## Which share of Si replaced by Ga gives PtSi (Pnma) the lattice parameter a we want

The question here is at which share of Si replaced by Ga the lattice parameter a of PtSi (Pnma) reaches 5.5395 Å, within 0.0020 Å. We answer it with PET-OMAD-S calculations in UPET. Only a fixed set of settings is available for runs, namely 0, 6.25, 12.5 and 25 %.

Our first run is at 0 %, with a result of 5.5772 Å. The first run already used the setting at one end of the range, and the result came out too high. That leaves only the settings on one side, so the next run uses 6.25 %, which gives 5.5652 Å. Drawing a straight line through the last two results puts the target near 19.6 %. We run the closest setting, 25 %, and get 5.5394 Å. With that, the result is inside the tolerance and no further runs are needed.